Finding the share of Ti replaced by Zr that gives Ti2CuAu (P4mm) the wanted distance to the site's neighbours

The question here is what share of Ti replaced by Zr brings the distance to the site's neighbours of Ti2CuAu (P4mm) to 2.938 Å, to within 0.002 Å. Calculations with PBEsol in VASP answer it. Calculations were possible at 0, 6.25, 12.5 and 25 %, and at no other settings.

Run 1 at 25 % comes out at 2.955 Å.

First run: an extreme setting, and the value is too high. There is nothing further out in that direction, so the search moves the other way. 6.25 % gives 2.932 Å.

A straight line through the last two runs reaches the target at about 11.1 %. The nearest available setting is 12.5 %, which gives 2.937 Å.

That meets the target of 2.938 Å within the tolerance. The search is finished.

The table below lists every run so far, oldest first.

| share replaced (%) | mean distance to neighbours (Å) |
|---|---|
| 25 | 2.955 |
| 6.25 | 2.932 |
| 12.5 | 2.937 |